Which biaxial strain in the (0001) plane gives the wanted mean nearest-neighbour distance for SiGe2Sn (P3m1)

Target: a mean nearest-neighbour distance of 2.527 Å for SiGe2Sn (P3m1), within 0.001 Å. The setting to vary is the biaxial strain in the (0001) plane. All runs use GFN1-xTB in tblite. The search is limited to 0, +1, +2 and +3 %. Runs cannot be made at any other setting.

The opening run uses +2 %. It yields 2.519 Å. So far the result is too low. Since stretching a crystal usually moves its atoms apart, the search moves to +3 %. That run gives 2.527 Å. That is close enough to 2.527 Å. No further runs are needed.